Using VASP with LDA, the workflow calculates the band gap of 15 crystals of two elements one by one until it finds a value of 2.430 eV, within 0.200 eV. Structural relaxation was carried out earlier with r2SCAN, and the relaxed structures served as input for these calculations. The mean atomic mass of every candidate is already known and is listed in the table below.

```
candidate    structure  mean atomic mass (u)
SiO2            I4/mmm                    20
Pd3Sn       Cu3Au type                   109
Ga7Te10            R32                   104
TlPd3           I4/mmm                   131
Cu2S          P4_32_12                    53
Cd3As2           Pn-3m                    97
Ge3N4           P6_3/m                    39
Ta2Se5            C2/c                   108
MgSe       zinc blende                    52
CdO                R3m                    64
VO2           P4_2/mnm                    28
SiO2            C222_1                    20
GeN2              Pa-3                    34
ZrO              P-62m                    54
Nb2O5           I4/mmm                    38
```

Earlier results for crystals of two elements indicate that a higher mean atomic mass mostly goes with a smaller band gap, and the workflow uses this to choose among the candidates.

The search starts with TlPd3, and the calculation gives 0.000 eV. Since the result lies below the target, a crystal with a lower mean atomic mass is taken next: Cd3As2, at 97 u, which gives 0.000 eV. The result falls short of the target, so the search moves to MgSe, whose mean atomic mass of 52 u is lower. It gives 2.409 eV. The result matches the target of 2.430 eV within the tolerance, so the search stops with this crystal.